We look among 10 films that contain zinc for one with an ionisation energy of 5.58 eV, within 0.04 eV. The ionisation energy is calculated for one candidate at a time, with PBE in Quantum ESPRESSO 7.5.

The table lists the band gap of each candidate, taken from earlier calculations.

| candidate | crystal structure | film | band gap (eV) |
|---|---|---|---|
| ZnGeP2(110) | I-42d | 7.8 Å | 0.71 |
| ZnCdTe2(100) | Pmn2_1 | 9.0 Å | 1.73 |
| ZnS(10-10) | – | 13 Å, S at the surface | 2.19 |
| ZnCd2Se2S(010) | Cm | 6.3 Å | 1.65 |
| Zn2CdS3(100) | I-4m2 | 5.9 Å | 1.98 |
| Mg4ZnS5(100) | C2/m | 21.2 Å | 1.36 |
| Zn2Cd3Se3S2(010) | Cm | 6.2 Å | 1.69 |
| ZnSnAsP(11-20) | R3m | 8.3 Å | 0.38 |
| Zn2SeS(11-20) | P3m1 | 7.9 Å | 2.33 |
| Zn4CdTeS4(11-20) | R3m | 4.0 Å | 2.54 |

This trend holds for films that contain zinc in earlier results: a larger band gap mostly means a higher ionisation energy. It guides the next choice.

First, ZnS(10-10): the ionisation energy is 6.02 eV.

Since the value is too high, we try Mg4ZnS5(100). Its band gap of 1.36 eV is smaller. The result is 5.02 eV.

A straight line through the last two results puts the target at a band gap of about 1.82 eV. Of the remaining candidates, ZnCdTe2(100) comes nearest, at 1.73 eV. It gives 5.40 eV.

A linear estimate from the last two results points to a band gap near 1.91 eV. The closest remaining candidate is Zn2CdS3(100) (1.98 eV). Its result is 5.87 eV.

The search found no matching crystal. Judging by the results and the guiding rule, the wanted band gap lies between 1.73 eV and 1.98 eV. The untried candidates all fall outside these limits. Of the computed crystals, ZnCdTe2(100) came nearest, at 5.40 eV.